At which share of S replaced by Te does the transverse speed of sound of Li3NbS4 (P-43m) reach 1.12 km/s, within 0.04 km/s? I answer this with PBEsol calculations in GPAW 26.7.0. Runs are available at 0, 25, 50 and 75 % and at no other setting.

The first calculation is at 25 %. It gives 1.52 km/s. This is too high, and one run does not tell me which way to go. So I make a second run at 50 %, which gives 1.31 km/s.

I fit a straight line to the last two runs and read off about 73 %. The run at 75 %, the nearest available setting, gives 1.15 km/s. This meets the target of 1.12 km/s within the tolerance, and the search stops.